# Finding the thickness of a film with (001) faces that gives Na2SO4 (Fddd) a chosen electron affinity

At what thickness of a film with (001) faces is the electron affinity of Na2SO4 (Fddd) equal to 2.287 eV, within 0.004 eV? PBE calculations in VASP give the answer. The search is limited to 6.2, 9.4, 12.5 and 15.6 Å, as runs at other settings are not possible.

A run at 9.4 Å yields 2.301 eV. That is too high, and one run does not show which way to go. A second run at 12.5 Å gives 2.290 eV. This meets the target of 2.287 eV within the tolerance, and the search ends after two runs.